For In2PN (P3m1), the pressure giving a mean nearest-neighbour distance of 2.269 Å, with a tolerance of 0.001 Å, was searched for. The calculations were carried out at the PBE level using Quantum ESPRESSO. Calculations can be performed only at the following settings: 0, 1, 2 and 3 GPa.

The first run, at 2 GPa, gave 2.277 Å.
A value that is too high has been obtained up to this point. Since pressure usually brings the atoms closer together, the setting 3 GPa is selected next, and the result is 2.269 Å.
The tolerance is met, and the search is concluded with two runs in total.